### Crystals of three elements screened by mean nearest-neighbour distance

Here 10 crystals of three elements are searched for a mean nearest-neighbour distance of 2.4331 Å, within 0.0200 Å. rev-vdW-DF2 runs in VASP 6.6.1 take them one after another.

Known in advance, the mean atomic mass of each candidate is listed below:

```
candidate	mean atomic mass (u)
ZnPbTe2 (Pmn2_1)	131.94
Zr2TiS6 (C2/m)	46.96
ZnSiN2 (P-6m2)	30.37
CrMoSe4 (P-6m2)	77.31
Pb2OF2 (C2/m)	93.68
Sn3PbO4 (Cm)	78.42
AlB3P4 (Pmm2)	22.91
Ca2MgO3 (Immm)	25.41
SiGeC (P-3m1)	37.58
Hf2GaC (P6_3/mmc)	109.68
```

In earlier results on crystals of three elements, mean atomic masses and mean nearest-neighbour distances mostly rise together: a higher mean atomic mass, a larger mean nearest-neighbour distance. That guides the choice. Starting with AlB3P4 gives 1.9029 Å. Too low. A crystal with a higher mean atomic mass comes next: Pb2OF2, at 93.68 u. It gives 2.2534 Å. Linear estimate from the last two results: a mean atomic mass near 129.96 u. Of the remaining candidates, ZnPbTe2, at 131.94 u, comes nearest. Result: 2.7336 Å. Joining the last two results by a straight line points to a mean atomic mass of roughly 108.00 u. Hf2GaC lies nearest with 109.68 u and yields 2.4290 Å. That matches 2.4331 Å within the tolerance, so this is the crystal.